Calculations with LDA, run in GPAW, are used to find the pressure that brings the Fermi velocity of Li2CuBi (Heusler) to 8.15 ×10⁵ m/s, allowing 0.05 ×10⁵ m/s either way. The crystal structures had already been relaxed with PBEsol before these calculations were made. The calculations can only be run at a fixed set of settings, however: 0, 4, 8, 12 and 16 GPa.

We begin at 0 GPa, which yields 7.35 ×10⁵ m/s. The search began at an extreme setting, and the result came out too low. That leaves settings on one side only. Trying 8 GPa next gives 7.93 ×10⁵ m/s. If the last two results are joined by a straight line, the target lies at about 11.0 GPa. The nearest setting available, 12 GPa, gives 8.12 ×10⁵ m/s. That lies within the tolerance, and no further runs are needed.